Target: a mean nearest-neighbour distance of 2.062 Å for HfTiO4 (R-3m), within 0.002 Å. To get there, the pressure is changed and each run is calculated in VASP with PBEsol. We can set up runs at 0, 5, 10, 15 and 20 GPa and at no other setting.

First run at 0 GPa: 2.088 Å. Pressure usually brings the atoms closer together. With the value too high, that points to 5 GPa as the next setting. Result: 2.075 Å. A straight line through the last two runs reaches the target at about 10.0 GPa. The nearest available setting is 10 GPa, which gives 2.063 Å. That is within the tolerance of the target, so the search stops here.